Selection among films that contain germanium by work function

Objective: identify which of 15 films that contain germanium has a work function of 4.696 eV, within 0.030 eV. The work function is calculated with PBEsol in GPAW, one candidate at a time.

Known mean nearest-neighbour distances of the candidates, from earlier calculations, are as follows.

| candidate | crystal structure | film | mean nearest-neighbour distance (Å) |
|---|---|---|---|
| MoGe2(001) | I4/mmm | 16.4 Å | 2.6585 |
| Si2Ge2SnC(100) | I-4m2 | 7.3 Å | 2.2388 |
| Si5Ge4C(100) | Imm2 | 5.6 Å | 2.1904 |
| Si3Ge4C(11-20) | P3m1 | 5.6 Å | 2.2373 |
| ZrTiSi2Ge2(100) | C2 | 4.4 Å | 2.5364 |
| CaGe2(11-20) | P6_3mc | 6.0 Å | 2.6329 |
| Ti2SiGe(100) | Pmn2_1 | 5.5 Å | 2.4836 |
| W2Si3Ge(010) | Cmmm | 11.9 Å | 2.5724 |
| CoRuSiGe(110) | P4mm | 8.8 Å | 2.3336 |
| NiRuGe4(11-20) | R-3m | 4.1 Å | 2.4109 |
| TiVNiGe(100) | Pmn2_1 | 4.2 Å | 2.3799 |
| TaSiGe(0001) | P3_212 | 8.9 Å | 2.5942 |
| Si2Ge5C(11-20) | P3m1 | 5.6 Å | 2.2362 |
| TiGeSb(100) | – | 7 Å, Sb at the surface | 2.6775 |
| VWGe4(110) | C2/m | 12.2 Å | 2.6154 |

Earlier results for films that contain germanium show that a larger mean nearest-neighbour distance mostly goes with a smaller work function. This guides the choice among films that contain germanium.

TiGeSb(100) is calculated first. Its work function is 4.237 eV. Since the value falls short of the target, Ti2SiGe(100) is chosen next for its smaller mean nearest-neighbour distance of 2.4836 Å. Result: 4.112 eV. The value for Ti2SiGe(100) is further from the target than before, which the rule of thumb does not predict. Other factors besides the mean nearest-neighbour distance apply, and the search proceeds. Since the value falls short of the target, Si5Ge4C(100) is chosen next for its smaller mean nearest-neighbour distance of 2.1904 Å. Result: 4.693 eV. This crystal meets the target of 4.696 eV within tolerance. The search ends after three runs.